I want to know at which volume per atom the band gap of MgO (rock salt) comes to 4.97 eV, within 0.06 eV. To find out, I run RPBE calculations in the unnamed code. The settings at which I am able to carry out runs are 9.221, 9.374, 9.93 and 10.605 Å³.

I start with a run at 9.374 Å³ and obtain 4.82 eV.

Since the result lies below the target and one run says nothing about the direction, I add a run at 9.221 Å³, which gives 4.97 eV. The result is close enough to the target, so I end the search after two runs.